For Si2GeN4 (Cc), I searched for the biaxial strain in the (001) plane that gives an effective electron mass of 0.612 mₑ within 0.009 mₑ, using calculations with PBE in VASP. Runs were possible only at -3, -2, -1 and 0 %, so I had to choose from these values.

At -1 %, where I began, the value came out as 0.480 mₑ.

With the value too low and only one point so far, I needed a second run to see the trend. At -3 % I got 0.608 mₑ. Because this result is within the tolerance of the target, I did not need any further runs.